## Finding the strain along [001] under uniaxial stress at which LuF3 (ReO3 type) reaches a target mean nearest-neighbour distance

The aim of this numerical experiment is to find the strain along [001] under uniaxial stress at which the mean nearest-neighbour distance of LuF3 (ReO3 type) reaches 2.1417 Å, within 0.0010 Å, using PBEsol calculations in VASP 6.6.1. Runs are available at -1.2, 0, +1.2 and +2.4 % and at no other setting.

Starting at 0 %, we obtain 2.1331 Å. As the current result is too low and stretching a crystal usually moves its atoms apart, the search continues on the side this indicates, with +1.2 %. That run gives 2.1387 Å.

Fitting a straight line to the last two results suggests a setting of about +1.8 %. The run at +2.4 %, which is closest to this estimate, gives 2.1442 Å. No available setting meets the tolerance. The target of 2.1417 Å lies between the results for the neighbouring settings +1.2 % and +2.4 %, but neither comes close enough. The closer of the two is +2.4 %, with 2.1442 Å, and a straight line between the two results reaches the target at about +1.9 %.